Goal: find the pressure at which GaN (wurtzite) has a shortest interatomic distance of 1.971 Å, give or take 0.001 Å. Method: PBE in the unnamed plane-wave code. The settings we could run are -1, 0, 4.5 and 15 GPa. Nothing in between was computed.

Starting point 0 GPa, result 1.968 Å.

Pressure usually brings the atoms closer together. Given that the value is too low, -1 GPa is the sensible next setting, and it gives 1.971 Å. That is within the tolerance, so the search stops here.